## On the choice of share of Pt replaced by Pd that gives Pt2SiGe (Pmn2_1) a desired formation energy

The question here is at which share of Pt replaced by Pd the formation energy of Pt2SiGe (Pmn2_1) reaches -0.598 eV/atom, within 0.003 eV/atom, and calculations with PBEsol in the unnamed code are used to answer it. At our disposal are runs at the settings 0, 25, 50, 75 and 100 % and at no others, and it is within this set that the answer has to be found.

A first calculation at 0 % yields -0.618 eV/atom. Since the first run used a boundary setting and fell short of the target, there was no choice about the direction in which to proceed. The following run, with 50 %, gave -0.599 eV/atom. This lies within the tolerance, and the search ends here.